You wanted to know at which pressure GaInS2 (P-6m2) has a lattice parameter a of 3.680 Å, to within 0.002 Å. I ran PET-MAD-S 1.6+D3(BJ) in UPET at several settings to find out. The setup allows runs at 0, 0.5, 1, 1.5 and 2 GPa, but not at any other setting.

At 0 GPa, the first result was 3.721 Å.

With the current value too high, and given that pressure usually shortens the lattice parameters, the sensible next step was 0.5 GPa. It produced 3.711 Å.

The last two runs, joined by a straight line, point to roughly 2.05 GPa. I used 2 GPa, the closest available, and it gave 3.680 Å.

This lands close enough to the target of 3.680 Å, and the search ended after three runs.

Below is a table of all the runs described above, in the order I made them.

| pressure (GPa) | a (Å) |
|---|---|
| 0 | 3.721 |
| 0.5 | 3.711 |
| 2 | 3.680 |